**Using the pressure to bring the density of In2Ag2Au (Aea2) to a chosen value**

We wanted to find the pressure at which In2Ag2Au (Aea2) had a density of 10.250 g/cm³, give or take 0.050 g/cm³. For that we ran r2SCAN in VASP. Only the settings 0, 2, 4 and 8 GPa are admissible for the calculations.

To begin with we ran at 0 GPa, and the result was 9.988 g/cm³. Since pressure raises the density, and our value was too low, we went to 4 GPa next. It came out at 10.493 g/cm³.

A straight line through the last two runs reached the target at about 2.1 GPa. The nearest setting available was 2 GPa, and it gave 10.256 g/cm³. That was within the tolerance, so we stopped there.